BaSrZrHfO6 (Pmmm): setting the lattice parameter b by varying the pressure

The question is at which pressure the lattice parameter b of BaSrZrHfO6 (Pmmm) reaches 5.792 Å, within 0.005 Å. This is answered by calculations with PBEsol in VASP. Only a fixed set of settings can be used for the runs, namely 0, 2.5, 5, 7.5 and 10 GPa.

A first calculation was made at 0 GPa, giving 5.860 Å. The value so far is too high. Since pressure usually shortens the lattice parameters, the next run uses 5 GPa, which gives 5.806 Å.

Moving in the same direction, a run at 7.5 GPa was made, since the last step did not go far enough. It yields 5.781 Å. The closest result is 5.781 Å, obtained with 7.5 GPa, and it is still outside the tolerance. The target of 5.792 Å lies between the results for 5 GPa and 7.5 GPa, which are neighbouring settings, so no further setting can be tried. Linear interpolation gives about 6.4 GPa as the point where the target would be reached.